# Adjusting biaxial strain in the (0001) plane to set the volume per atom of Si4SnC5 (R3m)

The question is at which biaxial strain in the (0001) plane the volume per atom of Si4SnC5 (R3m) equals 12.0 Å³, to within 0.1 Å³. It is answered by PBEsol calculations carried out in VASP. Runs are available only at the following settings: -1.5, 0, +1.5 and +3 %.

At 0 %, the calculated value is 11.4 Å³. The current result is too low. It is known that stretching a crystal usually gives it more volume. Accordingly, +1.5 % is chosen next. Result: 11.7 Å³. Assuming a linear dependence between the last two runs gives +3.0 %. The closest setting available, +3 %, yields 12.0 Å³. This is within the tolerance, and the search ends.